### Search among crystals of space group F-43m that contain oxygen for a target maximum zone-centre phonon frequency without LO shift

The aim is to identify which of 10 crystals of space group F-43m that contain oxygen has a maximum zone-centre phonon frequency without LO shift of 1147.8 cm⁻¹ within 10.0 cm⁻¹. Candidates are calculated one after another with PBE in VASP. Earlier calculations provide the mean nearest-neighbour distance for each candidate. These values are collected below.

<table>
<tr><th>candidate</th><th>mean nearest-neighbour distance (Å)</th></tr>
<tr><td>SrHfTiPbO6</td><td>2.16</td></tr>
<tr><td>HfGeO4</td><td>1.80</td></tr>
<tr><td>KNaNbSbO6</td><td>2.16</td></tr>
<tr><td>MgGa4CdO8</td><td>2.03</td></tr>
<tr><td>BaLaTiAlO6</td><td>2.11</td></tr>
<tr><td>HfSiO4</td><td>1.68</td></tr>
<tr><td>BeSO4</td><td>1.49</td></tr>
<tr><td>HfSnO4</td><td>1.94</td></tr>
<tr><td>TlO4F</td><td>2.13</td></tr>
<tr><td>Mg4SiSnO8</td><td>1.89</td></tr>
</table>

Earlier results for crystals of space group F-43m that contain oxygen show that those with a larger mean nearest-neighbour distance mostly have a lower maximum zone-centre phonon frequency without LO shift. This is used to guide the choice of candidates.

As the first candidate, HfSiO4 is calculated, and its maximum zone-centre phonon frequency without LO shift comes out as 1055.4 cm⁻¹.

This result is below the target, so a crystal with a smaller mean nearest-neighbour distance is taken next: BeSO4, whose mean nearest-neighbour distance is 1.49 Å. It gives 1146.8 cm⁻¹.

With this result inside the tolerance, the crystal is identified as the one sought, after two runs.